**Locating the strain along [010] under uniaxial stress at which TaSbO5 (Pm) reached the desired minimum direct gap**

In this section, the strain along [010] under uniaxial stress was sought at which the minimum direct gap of TaSbO5 (Pm) reached 1.36 eV to within 0.04 eV. The runs were made with PBE in VASP. Calculations could be performed at 0, +1.2, +2.4 and +3.6 %, and at these settings alone.

Starting at 0 %, the calculation gave 1.73 eV. The first run used the extreme setting at one end of the available range, and its value was already too high. Only settings on one side of it could therefore bring the value down, and the next run used +2.4 %, which gave 1.27 eV. With the target between the values at 0 % and +2.4 %, the search continued at +1.2 %, in between, where it gave 1.49 eV. Although the target of 1.36 eV lay between the results of the adjacent settings +1.2 % and +2.4 %, neither result fell within the tolerance. +2.4 % came closest, giving 1.27 eV. Interpolating linearly between the two results, the target would have been reached at about +1.9 %.